Calculations with VASP 6.6.1, using PBEsol, are employed to determine the strain along [100] under uniaxial stress at which the uniaxial stress of NiPd2RuSi4 (Pm) equals 2.24 GPa to within 0.40 GPa. Calculations are, however, available only at -2.4, -1.2, +1.2 and +2.4 %, so the answer must be drawn from these settings alone.

At -2.4 %, the calculation yields -4.47 GPa. +1.2 % is the setting taken next. The reasoning is straightforward: the value is at present too low, and more stretching needs more tensile stress. At +1.2 % the calculation gives 2.16 GPa. The result lies within the tolerance, so no further runs are needed.